Among 11 crystals of space group Imm2, we look for one with a maximum zone-centre phonon frequency without LO shift within 20.0 cm⁻¹ of 167.1 cm⁻¹. Calculations with MACE-MPA-0 in MACE 0.3.16 are run for one candidate at a time. The table below lists the volume per atom of every candidate, taken from earlier calculations.

```json
[
  {"candidate": "Sn5Se2S3", "volume per atom (Å³)": 27.546},
  {"candidate": "Hf2Ti2AlN5", "volume per atom (Å³)": 10.392},
  {"candidate": "FeNiRuSi6", "volume per atom (Å³)": 13.749},
  {"candidate": "HfTiMoO6", "volume per atom (Å³)": 10.421},
  {"candidate": "GaIn2BiSb2", "volume per atom (Å³)": 34.907},
  {"candidate": "Al4InAs2P3", "volume per atom (Å³)": 22.735},
  {"candidate": "TaNbAsP", "volume per atom (Å³)": 16.514},
  {"candidate": "Al2GaAs2P", "volume per atom (Å³)": 22.531},
  {"candidate": "CaAl2Ga2", "volume per atom (Å³)": 20.334},
  {"candidate": "BaRu2PbO6", "volume per atom (Å³)": 13.151},
  {"candidate": "BaMnPbSb", "volume per atom (Å³)": 32.300}
]
```

In crystals of space group Imm2, as earlier results show, the maximum zone-centre phonon frequency without LO shift is mostly lower where the volume per atom is larger. This points to which candidate to take.

Our first choice is Hf2Ti2AlN5, and its maximum zone-centre phonon frequency without LO shift is 563.5 cm⁻¹. This is too high, so the next candidate should have a larger volume per atom: BaMnPbSb, with 32.300 Å³. It gives 162.9 cm⁻¹. This is the crystal we were looking for, so the search ends here.